At which pressure does the density of SnPb2Se3 (I4/mmm) come to 7.51 g/cm³, within 0.03 g/cm³? This was determined from PET-OMat-S calculations in UPET. Within this study, runs can be made at 0, 1, 2 and 4 GPa and at no other setting.

A first calculation at 1 GPa results in 7.42 g/cm³.
At this stage the result was too low. It is known that pressure raises the density, so 2 GPa was chosen next, giving 7.56 g/cm³.
No setting reached the target of 7.51 g/cm³. The neighbouring settings 1 GPa and 2 GPa bracket it, but neither result lies within the tolerance. The closest is 2 GPa, with 7.56 g/cm³, and linear interpolation between the two results places the target at about 1.6 GPa.